Task: find, among 11 films with (11-20) faces, a crystal whose ionisation energy is 5.137 eV (tolerance 0.100 eV). Method: r2SCAN, program: unnamed code, one candidate per run.

The table gives the band gap of the candidates, taken from earlier calculations.

| candidate | crystal structure | film | band gap (eV) |
|---|---|---|---|
| Zn3CdS4(11-20) | – | 8 Å, S at the surface | 2.8 |
| Al5SbAs3P(11-20) | R3m | 8.1 Å | 1.3 |
| LiSbO3(11-20) | R-3 | 10.4 Å | 2.8 |
| AlBN2(11-20) | P3m1 | 7.1 Å | 2.6 |
| AlP(11-20) | wurtzite | 17.4 Å | 2.2 |
| LaAlO3(11-20) | R-3c | 5.4 Å | 4.2 |
| Zn5Te3S2(11-20) | R3m | 8.2 Å | 2.3 |
| ZnBe3Te2S2(11-20) | R3m | 7.7 Å | 2.6 |
| Li2ClF(11-20) | P3m1 | 10.7 Å | 6.3 |
| In3AsP2(11-20) | P3m1 | 10.5 Å | 1.3 |
| GaInAs2(11-20) | R3m | 6.2 Å | 0.6 |

The choice is guided by earlier results for films with (11-20) faces: in these, a larger band gap mostly comes with a higher ionisation energy.

1. The search begins with In3AsP2(11-20), which gives 5.288 eV.
2. Since the value exceeds the target, we move to a smaller band gap and take GaInAs2(11-20), whose band gap is 0.6 eV. The result is 5.201 eV.

This is the crystal that was looked for. The search took two runs.